Calculations with PET-OMat-S in UPET 0.3.1 are used to find which of 11 crystals that contain indium has a shear modulus of 85 GPa. Candidates are taken one by one, and a deviation of up to 1 GPa is accepted. The table below gives the mean nearest-neighbour distance of every candidate, taken from earlier calculations.

| candidate | structure | mean nearest-neighbour distance (Å) |
|---|---|---|
| InBAsP | Pmn2_1 | 2.141 |
| Al2In4As3P3 | Cm | 2.521 |
| AlIn4Sb5 | R3m | 2.816 |
| Ga3In4Sb7 | R3m | 2.765 |
| In2Ni | antifluorite | 2.699 |
| In2CdSnAs4 | I-42m | 2.671 |
| GaIn2SbP2 | P3m1 | 2.541 |
| Al2In4Sb3As3 | Cm | 2.661 |
| In8Sb3As5 | Pmm2 | 2.724 |
| In2MoO6 | P-31m | 1.999 |
| Ga3InSbP3 | Pmm2 | 2.458 |

Previous results for crystals that contain indium suggest a link: a larger mean nearest-neighbour distance mostly comes with a lower shear modulus. The choice of candidates follows this.

The first candidate is Al2In4As3P3. Its shear modulus comes out as 32 GPa. Since the value is too low, In2MoO6 is chosen next for its smaller mean nearest-neighbour distance, 1.999 Å. It gives 85 GPa. That matches the target of 85 GPa, so this is the crystal sought. The search stops here.